At which pressure does the minimum direct gap of Cs2NaAuCl6 (I4/mmm) reach 0.961 eV, to within 0.030 eV? Calculations with PBE in VASP answer the question. The available runs cover 0, 1.5, 3 and 6 GPa and nothing in between.

The first run, at 3 GPa, gives 0.795 eV. That is too low, and a single run does not show which way to go, so a second run follows at 1.5 GPa. It gives 0.940 eV. This result falls inside the tolerance, and the search stops here.